### Searching crystals with the half-Heusler structure for a set volume per atom

Of 10 crystals with the half-Heusler structure, we looked for one with a volume per atom of 12.948 Å³ to within 0.500 Å³, calculating the volume per atom with MACE-MPA-0 in MACE for one candidate at a time. The known mean atomic mass of all candidates is given below.

| candidate | mean atomic mass (u) |
|---|---|
| ZrRuSi | 73 |
| YPdBi | 135 |
| TiNiSn | 75 |
| TiNiSi | 45 |
| TiNiGe | 60 |
| TbNiSb | 113 |
| AuSiAs | 100 |
| YAuPb | 164 |
| YHF | 36 |
| NaZnN | 34 |

Earlier results for crystals with the half-Heusler structure showed that those with a higher mean atomic mass mostly had a larger volume per atom, and this guided the choice.

The search began with YPdBi, at 25.419 Å³.

To bring the value down, we picked NaZnN, with a lower mean atomic mass of 34 u, and obtained 12.882 Å³.

It met the target of 12.948 Å³, so no further crystals were examined.